We seek the biaxial strain in the (100) plane at which the volume per atom of Sc2AlGa (Cmmm) comes to 19.49 Å³, within 0.03 Å³. Each run is a calculation with PBE in Quantum ESPRESSO. The available runs are limited to 0, +0.8, +1.6 and +2.4 %.

The search starts at 0 %, where the value is 19.14 Å³. The current value is too low. Since stretching a crystal usually gives it more volume, the setting should move accordingly. The next run uses +0.8 %. Its value is 19.31 Å³.

A straight line through the last two runs reaches the target at about +1.65 %. The nearest available setting is +1.6 %, and it gives 19.49 Å³. The result falls within the tolerance around the target. The search is complete after three runs.